Find the biaxial strain in the (010) plane for which the volume per atom of LaNbO4 (C2/c) equals 14.51 Å³, within 0.02 Å³. The calculations use MACE-MPA-0 and run in MACE. Only the following settings can be computed: -1, -0.5, 0, +0.5 and +1 %.

At +1 %, the first calculation gives 14.58 Å³. We have a value that is too high. It is known that stretching a crystal usually gives it more volume. This points to +0.5 % as the next setting. That run gives 14.50 Å³.

That is within the tolerance, and no further run is needed. If we interpolate between the runs, the value 14.51 Å³ lies at about +0.562 %.